Runs with PBE in VASP were used to locate the biaxial strain in the (001) plane at which the strain normal to the plane of LuScTa2O8 (P2) equals −0.65 % to within 0.10 %. The set of possible settings is fixed: -1.6, -0.8, +0.8 and +1.6 %.

A first calculation at −0.8 % returns 0.65 %. So far the value is too high. The next setting follows from the fact that a crystal that is stretched in a plane usually gets thinner across it, which points to +1.6 %. Its result is −1.32 %.

The straight line through the two most recent points crosses the target at about +0.78 %. Running at +0.8 %, the nearest option, gives −0.66 %. The value is acceptably close to −0.65 %, so no further runs are needed.

The table below lists every run from the steps above in chronological order.

```
strain (%)  normal strain (%)
−0.8                     0.65
1.6                     −1.32
0.8                     −0.66
```